## A screen of crystals of space group Pmm2 that contain tin by maximum zone-centre phonon frequency without LO shift

Among 10 crystals of space group Pmm2 that contain tin, the question is which has a maximum zone-centre phonon frequency without LO shift of 220 cm⁻¹, within 3 cm⁻¹. To answer it, candidates are calculated in turn with PET-OMat-S in UPET. Previous calculations provide the mean nearest-neighbour distance of each candidate. They are listed in the table below.

| candidate | mean nearest-neighbour distance (Å) |
|---|---|
| Ni3Pd3Sn2 | 2.6637 |
| Ni3Ag3Sn2 | 2.7388 |
| Ni2Cu3AgSn2 | 2.6730 |
| Si3Sn4C | 2.4425 |
| SnPb3TeSe2S | 3.0355 |
| CuAg2Sn | 2.8669 |
| Ni3Cu3Sn2 | 2.5934 |
| In2CuAu4Sn | 2.7894 |
| Cu12Sn3Sb | 2.6244 |
| In3Cu4Sn | 2.6301 |

To choose among the candidates, we use what earlier results for crystals of space group Pmm2 that contain tin show: a larger mean nearest-neighbour distance mostly comes with a lower maximum zone-centre phonon frequency without LO shift. First calculated is CuAg2Sn, and the result is 163 cm⁻¹. Since the result lies below the target, we turn to a crystal with a smaller mean nearest-neighbour distance. This is Ni3Ag3Sn2, at 2.7388 Å, and it gives 201 cm⁻¹. Joining the last two results by a straight line, the target falls at a mean nearest-neighbour distance of roughly 2.6747 Å. Among those left, Ni2Cu3AgSn2 with 2.6730 Å is nearest, and its result is 206 cm⁻¹. A linear estimate through the last two results gives a mean nearest-neighbour distance of about 2.4888 Å. Next is Si3Sn4C, with 2.4425 Å, the closest among the remaining candidates. The result is 441 cm⁻¹. A straight line through the last two results puts the target at a mean nearest-neighbour distance of about 2.6593 Å. Of the candidates left, Ni3Pd3Sn2 comes nearest (2.6637 Å), and it gives 222 cm⁻¹. With this result the search is complete, and this is the crystal that was looked for.